# Selection of crystals that contain indium by band gap

The question addressed here is which of 10 crystals that contain indium has a band gap of 0.366 eV, within 0.070 eV. The band gap is calculated for one candidate at a time with PBE in Elk 10.4.9. Prior to these calculations, the structures were relaxed with PBEsol. Each candidate's mean atomic mass has been determined previously and is shown below.

```
candidate   structure  mean atomic mass (u)
AlInP2          P-4m2                  50.9
InBSbAs          Pmm2                  80.6
Rb2LiInCl6      Fm-3m                  50.5
InBi             R-3m                 161.9
GaInSbAs         P3m1                  95.3
In3AsP2          P3m1                  80.2
AlIn2SbP2        Imm2                  73.4
In3Pd2          P-3m1                 111.5
InCuO2       P6_3/mmc                  52.6
In2SbP          P-4m2                  95.6
```

For crystals that contain indium, the band gap has been found in most cases to decrease as the mean atomic mass increases, which informs the selection of the next candidate.

The search begins with InBSbAs, for which the calculation gives 0.000 eV. As the result is too low, AlIn2SbP2 is chosen next, its mean atomic mass of 73.4 u being lower. It produces 0.358 eV. Accordingly, this is the crystal sought, and no further candidates need to be examined.